Runs with r2SCAN in VASP 6.6.1 determine at which pressure the lattice parameter c of K2Sn2Se5 (C2/c) comes to 11.8052 Å, within 0.0100 Å. The settings open to calculation are 0, 1.5, 3 and 4.5 GPa, and no others.

At 1.5 GPa the result is 11.9826 Å. So far the result is too high, and because pressure usually shortens the lattice parameters, the search moves to 3 GPa: 11.8883 Å. A linear estimate through the last two results gives about 4.3 GPa. Nearest available is 4.5 GPa: 11.8053 Å. This meets the target within the tolerance. The search ends after three runs.